# Searching crystals that contain silicon for a given minimum direct gap

The question is which of 8 crystals that contain silicon has a minimum direct gap of 1.97 eV, within 0.20 eV. I calculated the minimum direct gap with N12 in VASP, one candidate at a time. The mean atomic mass is already known for every candidate:

```json
[
  {"candidate": "BaSiO3 (cubic perovskite)", "mean atomic mass (u)": 43},
  {"candidate": "Zn2Si2As3P (C2)", "mean atomic mass (u)": 55},
  {"candidate": "SiO2 (C222_1)", "mean atomic mass (u)": 20},
  {"candidate": "Zr2SiGeO8 (I-4)", "mean atomic mass (u)": 34},
  {"candidate": "FeSi (P2_13)", "mean atomic mass (u)": 42},
  {"candidate": "MgSiO3 (R3c)", "mean atomic mass (u)": 20},
  {"candidate": "AlAgSiS4 (I-4)", "mean atomic mass (u)": 42},
  {"candidate": "CaSiO3 (cubic perovskite)", "mean atomic mass (u)": 23}
]
```

Among crystals that contain silicon, the earlier data show mean atomic mass and minimum direct gap mostly moving in opposite directions: a higher mean atomic mass usually means a smaller minimum direct gap. The choice of candidates follows that.

I started with AlAgSiS4, which gives 3.42 eV.

That's above the target. Next is Zn2Si2As3P, whose mean atomic mass is higher at 55 u, and it gives 1.26 eV.

That's below the target. Next is BaSiO3, whose mean atomic mass is lower at 43 u, and it gives 2.11 eV.

This crystal fits 1.97 eV, which means the search is over after three runs.